**Finding the biaxial strain in the (001) plane that gives C (diamond) a chosen Poisson's ratio**

Our task is to find the biaxial strain in the (001) plane for which the Poisson's ratio of C (diamond) comes to 0.0903, allowing a deviation of 0.0020. The calculations are done with PBEsol in Quantum ESPRESSO 7.5. The available settings are -2.4, -1.2, 0, +1.2 and +2.4 %. Any answer therefore has to be one of these values.

To start, we try -2.4 %, which gives 0.1011. We started at the edge of the range of settings. That result was too high, which left only the settings on one side as candidates. Of these, -1.2 % came next, with a result of 0.0893. This result meets the target within the tolerance, so we stopped the search at this point. To reach 0.0903 exactly, one would need about -1.30 %, as interpolation between the runs shows.